Searching crystals that contain titanium for a wanted shear modulus

We looked for a crystal among 13 crystals that contain titanium whose shear modulus is 41 GPa, with a tolerance of 6 GPa. Each candidate was calculated in turn with PET-OMAD-S in UPET. Here are the formation energies of all the candidates, as found in earlier calculations.

| candidate | formation energy (eV/atom) |
|---|---|
| Ti2VMoN2 (Imm2) | -1.11 |
| TiAl (P-3m1) | -0.15 |
| HfTi2MoC4 (C2/m) | -0.74 |
| TiTaN2 (P-3m1) | -1.43 |
| Ti3V2N5 (R-3m) | -1.65 |
| TiCu2HgTe4 (I-42m) | -0.18 |
| ZrTiSn2S8 (C2/m) | -0.89 |
| TiTaRu2 (Heusler) | -0.54 |
| SrTiGa2Pt2 (Imm2) | -0.65 |
| Ti2CdPb (Imma) | -0.01 |
| TiW4 (R-3m) | -0.09 |
| TiTaC2 (R-3m) | -0.88 |
| ScTi2N3 (Immm) | -2.01 |

For crystals that contain titanium, a higher formation energy usually goes along with a lower shear modulus, based on earlier results. This helped us choose the next candidate. For TiTaRu2, our first candidate, we get a shear modulus of 77 GPa. This is too high, so next we tried a crystal with a higher formation energy: TiAl, whose formation energy is -0.15 eV/atom. It gives 57 GPa. This is higher than we want, so we went to Ti2CdPb, whose formation energy of -0.01 eV/atom is higher. We get 38 GPa. That is close enough, so this is the one.